Screening crystals that contain caesium for a given formation energy

Among 9 crystals that contain caesium, we look for a formation energy of -2.419 eV/atom, within 0.030 eV/atom. The formation energy of each candidate is calculated in turn, with LDA in VASP.

From earlier calculations we already know the volume per atom of every candidate. These values are collected in the following table.

```
candidate        structure  volume per atom (Å³)
CsK2Cl3               C2/m                27.088
Cs2LiBiCl6          P4/mmm                28.764
Cs2Sn2Br3Cl3            Cm                34.112
Cs2Zn2B2AsP3O16         P1                13.878
Cs3KCl4              Im-3m                30.073
CsCl             CsCl type                31.406
CsPbBrCl2           P4/mmm                35.474
Cs3RbWSeO6              P3                23.267
Cs4Ba3Na5             Amm2                55.431
```

We can use what is known about crystals that contain caesium. In earlier results, those with a larger volume per atom mostly had a higher formation energy, and we choose the next candidate accordingly. Our first calculation is for Cs3KCl4, with a result of -2.124 eV/atom. Too high. We therefore choose CsK2Cl3, with a smaller volume per atom of 27.088 Å³, and obtain -2.086 eV/atom. The result for CsK2Cl3 moved away from the target, against the rule of thumb. So volume per atom is not all that counts, and we carry on with the search. Since we are above the target, we move to a smaller volume per atom. The candidate is Cs3RbWSeO6 (23.267 Å³), and it gives -1.868 eV/atom. Here the rule of thumb fails: Cs3RbWSeO6 takes us further from the target. The volume per atom alone does not decide the result, but we continue. To bring the result down, we pick a crystal with a smaller volume per atom, namely Cs2Zn2B2AsP3O16 at 13.878 Å³. The calculation gives -2.416 eV/atom. This result agrees with -2.419 eV/atom within the tolerance, and the search ends with this crystal after four runs.